At which share of Ga replaced by Ge does the distance to the site's neighbours of GaAlN2 (R-3m) reach 2.1186 Å, within 0.0020 Å? Calculations with r2SCAN in VASP answer this. No setting other than 0, 6.25, 12.5 and 25 % can be run.

Starting at 25 %, we obtain 2.1379 Å. With the first run at an extreme setting and its value too high, the search can only continue to one side. 6.25 % gives 2.1014 Å. A linear estimate from the last two runs puts the target at about 15.1 %, so we run the closest setting, 12.5 %, and get 2.1199 Å. This lies close enough to the target of 2.1186 Å, and the search is complete after three runs.